Screening of crystals that contain iridium for maximum zone-centre phonon frequency without LO shift

Which of 9 crystals that contain iridium has a maximum zone-centre phonon frequency without LO shift of 237 cm⁻¹, within 3 cm⁻¹? The maximum zone-centre phonon frequency without LO shift is calculated for one candidate at a time with PBE in VASP 6.6.1. The table lists the known mean atomic mass of every candidate.

| candidate | structure | mean atomic mass (u) |
|---|---|---|
| PtIrMo6 | Pm-3 | 120.38 |
| TiZnIr2 | Heusler | 124.42 |
| ZnIr2B2 | I4/mmm | 94.29 |
| LaNiIrAs2 | P4/nmm | 107.93 |
| Cu2Ir | CdI2 type | 106.44 |
| PtIrWMo | Pmm2 | 166.77 |
| TaCo2Ir | P4/mmm | 122.76 |
| TaIr3 | Cu3Au type | 189.40 |
| TaAgIr2 | Heusler | 168.31 |

In earlier results for crystals that contain iridium, those with a higher mean atomic mass mostly showed a lower maximum zone-centre phonon frequency without LO shift. Candidates are chosen with this in mind.

For TaIr3, the first candidate, the maximum zone-centre phonon frequency without LO shift comes out as 170 cm⁻¹. To raise the result, TaAgIr2, with a lower mean atomic mass of 168.31 u, is calculated next: 189 cm⁻¹. A straight line through the last two results puts the target at a mean atomic mass of about 115.03 u. Of those left, PtIrMo6 comes nearest (120.38 u) and gives 258 cm⁻¹. From the last two results, a linear estimate gives a mean atomic mass of about 134.97 u. The closest candidate left is TiZnIr2 (124.42 u), which gives 238 cm⁻¹. This crystal is therefore the one sought, and the search ends.